Which of 14 crystals of space group Pm that contain selenium has a formation energy of -0.16 eV/atom, within 0.03 eV/atom? We calculate the formation energy for one candidate at a time with PBE+D3(BJ) in VASP.

From earlier calculations, the candidates have these volumes per atom:

```
candidate      volume per atom (Å³)
TiMoSe2S2                      18.6
TaNbW2Se4S4                    19.2
Bi4Se5S                        27.8
Ta2W2Se3S5                     19.0
WMo3Se8                        20.2
Ga4Te2SeS                      26.5
LuNbSe6                        22.2
InBiSbAsTe5Se                  29.6
Ge4Se7S                        21.9
PtSn3Se3S5                     22.3
Sc2Sb2Te3Se3                   25.4
Sn4SeS7                        22.9
HfW3Te3Se5                     22.3
Ti2W2Se7S                      20.1
```

Earlier results on crystals of space group Pm that contain selenium show volume per atom and formation energy rising together in most cases. So a larger volume per atom points to a higher formation energy.

Sc2Sb2Te3Se3 is tried first. Its formation energy is -0.73 eV/atom. That is too low. So we take a crystal with a larger volume per atom: InBiSbAsTe5Se, at 29.6 Å³. It gives -0.17 eV/atom. This is the crystal we looked for.